The mean nearest-neighbour distance of CsO (Immm) should reach 2.2372 Å, within 0.0008 Å. The biaxial strain in the (001) plane needed for this is found by r2SCAN calculations in GPAW. Results can be obtained for -1.2, 0, +1.2 and +2.4 %, but not for intermediate or other settings.

We start at +1.2 % and obtain 2.2308 Å.

As the value is too low and stretching a crystal usually moves its atoms apart, the next run uses +2.4 %. The result is 2.2368 Å.

This is within tolerance of the target, 2.2372 Å, and the search ends after two runs.